For FeC5O5 (C2/c), the pressure is sought at which the density comes to 2.19 g/cm³, within 0.02 g/cm³. Each run is a calculation with rVV10 in the unnamed plane-wave code. The set of settings at which calculations were possible is limited to 0, 1, 2 and 3 GPa.

The first calculation, at 0 GPa, gives 1.95 g/cm³. At this stage the result is too low. It is known that pressure raises the density, and the search therefore moves to 1 GPa. This setting gives 2.09 g/cm³. A straight line through the preceding two runs meets the target at approximately 1.7 GPa. Since 2 GPa is the nearest setting available, the calculation is made there, giving 2.19 g/cm³. This value meets the target of 2.19 g/cm³ within the tolerance, so no further runs are required.